This entry searches 15 crystals with the Heusler structure for one with a mean nearest-neighbour distance of 3.0041 Å, within 0.0200 Å. Candidates are calculated one by one with PBEsol in Quantum ESPRESSO 7.5. The mean atomic mass of each candidate is already known:

| candidate | mean atomic mass (u) |
|---|---|
| TiZnNi2 | 57.66 |
| Al2CuAg | 56.34 |
| Al2NiRh | 53.89 |
| YTlAu2 | 171.81 |
| TiInAg2 | 94.61 |
| LiPd2Pb | 106.75 |
| CrAlCo2 | 49.21 |
| Ni2AgSn | 85.99 |
| TiInCu2 | 72.44 |
| Al2CoCu | 44.11 |
| Ti2PtMo | 96.69 |
| CrRu2Si | 70.56 |
| MnPd2Sb | 97.38 |
| YInPd2 | 104.14 |
| TiInAu2 | 139.16 |

Among crystals with the Heusler structure, those with a higher mean atomic mass mostly have a larger mean nearest-neighbour distance. The search uses this.

The search starts with TiInAg2. The result is 2.8325 Å.

The result is below the target. TiInAu2 has a higher mean atomic mass (139.16 u) and is tried next. It gives 2.8381 Å.

This is too low. The next candidate is YTlAu2, whose mean atomic mass is higher, at 171.81 u. It gives 3.0109 Å.

That matches 3.0041 Å. Search done after three runs.